Mean nearest-neighbour distance of Ca2ZnGe3H2 (Pm) and the biaxial strain in the (100) plane required for a given value

Calculations with PBEsol in CP2K 2026.2 are carried out at several values of the biaxial strain in the (100) plane until the mean nearest-neighbour distance of Ca2ZnGe3H2 (Pm) lies within 0.001 Å of 2.076 Å. The settings open to calculation are restricted to -0.8, 0, +0.8 and +1.6 %.

The search begins at 0 %, which gives 2.068 Å.

Given that stretching a crystal usually moves its atoms apart, a value that is too low points towards +0.8 %. The run at that setting gives 2.075 Å. That result lies within the tolerance, and the search is complete.